### Which of the crystals that contain aluminium has the band gap we are after

Which of the 8 crystals that contain aluminium has a band gap of 3.91 eV, give or take 0.10 eV? I checked one candidate at a time with QSGW calculations in VASP. Relaxation of the structures was done earlier, with PBEsol. Below is the mean atomic mass of each candidate, which was known beforehand.

```
candidate          mean atomic mass (u)
Sc2AlB3N6 (P31m)                  19.45
Al3AsP2 (P3m1)                    36.30
ZnAlCdAgS4 (I-4)                  55.11
AlBN2 (P3m1)                      16.45
LaAl2BiO6 (P-3m1)                 49.78
ScAl2B3N6 (P31m)                  17.95
AlGaAsP (Pmm2)                    50.65
Zn2AlAgS4 (I-42m)                 49.23
```

Among crystals that contain aluminium, a higher mean atomic mass has mostly gone with a smaller band gap in earlier results. That steered which candidate I picked next.

The first candidate was ZnAlCdAgS4, and its band gap came out as 3.50 eV.

To bring the value up, I chose AlGaAsP, with a lower mean atomic mass of 50.65 u, and it gave 2.14 eV.

Against the rule of thumb, AlGaAsP took the result further from the target, which shows that the mean atomic mass isn't all that matters. With the result too low, Sc2AlB3N6 came next because of its lower mean atomic mass (19.45 u). It gave 4.10 eV.

Too high, so I picked Zn2AlAgS4, whose mean atomic mass of 49.23 u is higher. Its result was 3.94 eV.

That matches the target of 3.91 eV, so the search among the crystals ended here after four runs.